**Crystals of space group P3m1 that contain tellurium screened for a given band gap**

This search went through 12 crystals of space group P3m1 that contain tellurium to find one with a band gap of 1.664 eV, within 0.070 eV, with the band gap obtained for each candidate in turn from SCAN calculations in VASP.

The known mean atomic mass of each candidate is given below.

```
candidate  mean atomic mass (u)
MgCd2Te3                 105.32
ZnCdTe2                  108.25
Pb4Te3Se                 161.32
Zn2TeS                    72.60
Mg4Te3Se                  69.87
Cd4Te3Se                 113.93
MgZnTe2                   86.22
MgCdTeS                   74.09
Pb2TeS                   143.51
Cd2TeS                    96.12
Mg2TeS                    52.07
Hg2TeS                   140.21
```

The choice of the next candidate followed earlier results for crystals of space group P3m1 that contain tellurium, in which a higher mean atomic mass was mostly accompanied by a smaller band gap.

The first candidate was Cd2TeS, whose band gap came out at 0.365 eV.

Since the value was too low, the next candidate had a lower mean atomic mass. This was Mg2TeS, with a mean atomic mass of 52.07 u, and it gave 2.080 eV.

From the last two results, a linear estimate pointed to a mean atomic mass of about 62.76 u. Among the remaining candidates, Mg4Te3Se was closest, with 69.87 u, and its result was 2.577 eV.

Against expectation from the rule of thumb, the value for Mg4Te3Se moved away from the target, so other factors besides mean atomic mass played a part. The search was continued. With the result too high, we chose MgZnTe2, whose mean atomic mass of 86.22 u was higher. Its calculation gave 1.695 eV.

The calculation for MgZnTe2 gave 1.695 eV, which met the target of 1.664 eV. In total, four runs were needed.